The target was a mean nearest-neighbour distance of 1.793 Å, within 0.002 Å, for VWO5 (I4mm), to be reached by choosing the pressure. The calculations were done with PBEsol in VASP. Runs were possible only at 0, 2.5, 5 and 7.5 GPa.

The search began at 0 GPa, which gave 1.813 Å.

At this point the result was too high. It is known that pressure usually brings the atoms closer together, so the search moved to 2.5 GPa. This gave 1.802 Å.

A straight line through the last two runs reached the target at about 4.5 GPa. The nearest available setting was 5 GPa, which gave 1.792 Å.

Since this lay within the tolerance, the search was complete.